**Data on Ti8Al4CN3 (P-3m1): biaxial strain in the (0001) plane and the resulting density**

At which biaxial strain in the (0001) plane does the density of Ti8Al4CN3 (P-3m1) come to 4.304 g/cm³, within 0.009 g/cm³? Calculations with CHGNet 0.3.0 in the chgnet package are used to answer this. Calculations are available only at the following settings: -2, -1, 0, +1 and +2 %.

The first setting tried is 0 %, and the value there is 4.203 g/cm³.

The next run uses -2 % and gives 4.301 g/cm³. This choice follows from the value so far being too low, since stretching a crystal usually lowers its density. As this falls within the tolerance, the search is complete.